## Searching over the strain along [110] under uniaxial stress for a target mean nearest-neighbour distance in In5As4P (I-4m2)

For In5As4P (I-4m2), which strain along [110] under uniaxial stress gives a mean nearest-neighbour distance of 2.5988 Å, to within 0.0006 Å? Calculations with LDA, run in CP2K, will tell us. The runs are restricted to -1.5, 0, +1.5 and +3 %, and no other settings can be used.

The first run, at 0 %, gives 2.5949 Å.

At this stage the value is too low. We know that stretching a crystal usually moves its atoms apart, so we move to +1.5 % and obtain 2.5989 Å.

That is within the tolerance, so the search finishes after two runs.

By interpolation between the runs, the setting for exactly 2.5988 Å is about +1.46 %.